The question considered here is at which strain along [1-100] under uniaxial stress the uniaxial stress of HfTa2MoC4 (R3m) reaches -12.4 GPa, to within 2.0 GPa. It is answered by calculations with PBEsol in VASP. Only the settings -3, -1.5, +1.5 and +3 % are accessible to calculation.

At +1.5 %, the starting point, the result is 7.2 GPa. The next run uses -1.5 % and gives -7.5 GPa. This setting was chosen because the value so far was too high, and more stretching needs more tensile stress. A straight line through the last two runs reaches the target at about -2.5 %. The nearest available setting is -3 %, which gives -15.4 GPa. Although the target of -12.4 GPa is enclosed by the results for -3 % and -1.5 %, two neighbouring settings, both miss the tolerance. The best available setting is therefore -3 %, with -15.4 GPa. By linear interpolation, the target would be reached at about -2.4 %.